We look for a crystal among 8 crystals of three elements with a longitudinal speed of sound of 4.02 km/s. A deviation of up to 0.10 km/s is accepted. Each candidate is calculated separately with SevenNet 0.13.0 at the SevenNet-0 level. The volume per atom of every candidate is already known from earlier calculations. Here they are.

\begin{tabular}{lrr}
\hline
candidate & structure & volume per atom (Å³) \\
\hline
Cu2AgPt & C2/m & 14.54 \\
TaNb5C6 & P-62m & 11.38 \\
TiGeO3 & cubic perovskite & 11.67 \\
NiCuRu & P3m1 & 12.31 \\
TaInO2 & P-6m2 & 15.12 \\
In2SbP & R3m & 31.38 \\
K2SiF6 & Fm-3m & 15.70 \\
Ni2PtRu3 & Pmma & 13.36 \\
\hline
\end{tabular}

For crystals of three elements, earlier results link volume per atom and longitudinal speed of sound. As the volume per atom rises, the longitudinal speed of sound usually falls. The choice follows that link.

The first candidate is In2SbP. Its longitudinal speed of sound comes out as 3.27 km/s. Too low. We move to a smaller volume per atom and try TaInO2 (15.12 Å³). The result is 4.03 km/s. This crystal matches the target within the tolerance. The search is done.